The question considered here is which pressure brings the volume per atom of Sn3Pb5Se8 (P2/m) to 27.84 Å³, to within 0.10 Å³. It is answered by calculations in VASP with r2SCAN. Runs were possible at 0, 1.5, 3 and 6 GPa only, and the discussion below is confined to these settings.

As a starting point, the calculation at 0 GPa gives 28.70 Å³. At 3 GPa, the calculation gives 27.20 Å³. This setting was selected because the preceding value was too high and because pressure lowers the volume per atom. The straight line defined by the last two results crosses the target at roughly 1.7 GPa. The run at 1.5 GPa, the nearest setting, gives 27.88 Å³. This lies within the tolerance, and the search therefore ends after three runs.

All calculations discussed in this section are summarised below in chronological order.

| pressure (GPa) | volume per atom (Å³) |
|---|---|
| 0 | 28.70 |
| 3 | 27.20 |
| 1.5 | 27.88 |